The aim is to find the biaxial strain in the (001) plane at which Sc3In2N5 (I4/mmm) has a density of 5.99 g/cm³, within 0.01 g/cm³. The runs were made with PET-MAD-S 1.6 in UPET. The choice is limited to 0, +0.5, +1 and +1.5 %, since these are the only settings at which runs can be made.

At +1 %, the first run yields 6.04 g/cm³. It is known that stretching a crystal usually lowers its density. As the value obtained so far is too high, the search moves to +1.5 %, and the result there is 6.00 g/cm³. The target, 5.99 g/cm³, is reached within the tolerance, so the search ends.